Which of 16 crystals of space group R3m has a maximum zone-centre phonon frequency without LO shift of 147.87 cm⁻¹, within 20.00 cm⁻¹, is determined by calculating the maximum zone-centre phonon frequency without LO shift of one candidate at a time with optB88-vdW in CP2K.

The candidates and their known mean atomic mass are listed below.

```
candidate	mean atomic mass (u)
ZnTlAsSe	106
Al2TeSe2	68
GeBiSbTe4	131
LiAgCl2	46
KNbO3	36
InSe	97
TaS2	82
MoS2	53
ReSeS	99
ZnCdSe2	84
Al2SbAs	63
Al3Ga2As5	60
ZnInAsSe	84
SnBiSbTe4	137
InBSb2	92
B2PN	17
```

For crystals of space group R3m, earlier results indicate that the maximum zone-centre phonon frequency without LO shift is mostly lower where the mean atomic mass is higher. This trend is used to select the next candidate. The first candidate is Al3Ga2As5, with a calculated maximum zone-centre phonon frequency without LO shift of 372.66 cm⁻¹. Since the value exceeds the target, the search moves to a higher mean atomic mass and takes InSe (97 u). Its result is 215.16 cm⁻¹. Joining the two latest results by a straight line gives a mean atomic mass of roughly 113 u for the target. Among those left, ZnTlAsSe, with 106 u, lies nearest. Its result is 209.99 cm⁻¹. As the result lies above the target, GeBiSbTe4 is chosen next for its higher mean atomic mass of 131 u. It yields 168.08 cm⁻¹. With the value too high, the next choice is SnBiSbTe4, whose mean atomic mass of 137 u is higher. The calculation gives 151.03 cm⁻¹. This meets the target: SnBiSbTe4 gives 151.03 cm⁻¹, after five runs.